The target is a lattice parameter b of 7.737 Å for HfMn3Fe3Ge6 (P2), within 0.010 Å. I varied the share of Ge replaced by Si and calculated each setting with PBEsol in the unnamed plane-wave code. The runs are limited to 0, 16.7, 66.7, 83.3 and 100 %.

The first run, at 66.7 %, gives 7.800 Å. That lies above the target. A second run at 100 % was needed to find the direction. It gives 7.733 Å. So the answer is 100 %, where the result is 7.733 Å. The search took two runs. For exactly 7.737 Å, interpolation between the runs gives about 98.0 %.